The question is at which isotropic strain the volume per atom of ZnF2 (rutile) reaches 11.95 Å³, within 0.05 Å³. Calculations with PBE in the unnamed plane-wave code answer it. Runs are possible only at the following settings: -3, -2.4, -1.8, -1.2, -0.6 and 0 %.

Run 1: 0 %. Result: 12.20 Å³. The current value is too high. It is known that a stretched lattice has more volume per atom. The next setting is chosen on that basis. The run uses -0.6 %. It gives 11.98 Å³. The target of 11.95 Å³ is met within the tolerance. The search stops here.